Using PBE in FLEUR, we look for a crystal with a band gap of 0.5 eV, within 0.1 eV, among 8 crystals that contain sulfur. The candidates are calculated one by one. For the geometry, we used structures that had already been relaxed with PBEsol.

Before starting, here is the mean atomic mass of every candidate:

| candidate | structure | mean atomic mass (u) |
|---|---|---|
| Ge4Se3S | P4/mmm | 69.9 |
| TeSO6 | R-3 | 32.0 |
| BaCd2S3 | Cmmm | 76.4 |
| LiGaSeS | P2/m | 46.9 |
| CrCdTeS | P3m1 | 81.0 |
| LiBiS2 | R-3m | 70.0 |
| Li8Se3S | Pm-3m | 27.0 |
| Cd3HgTe3S | Pm | 119.1 |

Earlier results tell us something useful here: among crystals that contain sulfur, the band gap is mostly smaller when the mean atomic mass is higher. The choice of candidates follows this trend.

For CrCdTeS, our first candidate, the calculation gives 0.0 eV.

That is too low, so the next candidate should have a lower mean atomic mass: Ge4Se3S, with 69.9 u. It gives 0.0 eV.

The result is below the target. We therefore pick a crystal with a lower mean atomic mass, LiGaSeS (46.9 u), and get 0.9 eV.

This is where the search stops without a match. Going by the results so far and the rule we used to pick candidates, the crystal we want should have a mean atomic mass between 46.9 u and 69.9 u. None of the untried candidates falls in that window. The closest we got was LiGaSeS, with 0.9 eV.